Goal: a band gap of 1.716 eV for MgZnO2 (P-4m2), within 0.100 eV, by choosing the share of Zn replaced by Hg. Method: HSE06, run in VASP. Before these calculations, all structures had been relaxed with PBEsol. Only the settings 0, 33.3, 66.7 and 100 % are open to us.

We begin at 0 %. The result is 3.678 eV.

The search starts at the edge of the range of settings. That first value is already too high. So every remaining candidate lies on one side. Next comes 33.3 %. The result is 2.496 eV.

The last two runs define a straight line. That line hits the target at roughly 55 %. The run at 66.7 %, the nearest setting, gives 1.756 eV.

The result is close enough to 1.716 eV. The search is complete after three runs.